Share of Sc replaced by Al as a control on the longitudinal speed of sound of ScN (rock salt)

The task: find the share of Sc replaced by Al at which ScN (rock salt) has a longitudinal speed of sound of 10.00 km/s, within 0.09 km/s. We calculate with LDA in CP2K. Here the calculation accepts only a few settings, namely 0, 25, 50, 75 and 100 %.

At 100 %, our first run yields 11.80 km/s. Our first choice is the setting at one end of the range, and the result is too high. Only one side is left to search. We continue with 75 %, which gives 11.14 km/s. A linear estimate from the last two runs points to about 32 %. We run at 25 %, the closest setting we have, and get 10.30 km/s. The last two runs, joined by a straight line, put the target at about 7 %. We take 0 % as the nearest setting and find 10.00 km/s. This is within the tolerance, so the search stops here.

For reference, the table sets out all the runs so far, from first to last.

| share replaced (%) | longitudinal speed of sound (km/s) |
|---|---|
| 100 | 11.80 |
| 75 | 11.14 |
| 25 | 10.30 |
| 0 | 10.00 |